# AlSb (zinc blende): finding the thickness of a film with (110) faces that gives the wanted mean nearest-neighbour distance

For AlSb (zinc blende), which thickness of a film with (110) faces gives a mean nearest-neighbour distance of 2.654 Å? A result within 0.002 Å counts. We find out with PET-MAD-S 1.6 in UPET. The calculations can be done at 4.4, 8.8, 13.2 and 17.6 Å. No other settings are available.

First run: at 13.2 Å, we get 2.661 Å. We are above the target, but one run gives no direction. The second run, at 4.4 Å, gives 2.613 Å. The target is somewhere between the runs at 4.4 Å and 13.2 Å. We pick 8.8 Å from that range. The result is 2.655 Å. That falls within the tolerance. We are done after three runs.

The table below lists all of these runs, in the order they were made.

```
thickness (Å)  mean nearest-neighbour distance (Å)
13.2                                         2.661
4.4                                          2.613
8.8                                          2.655
```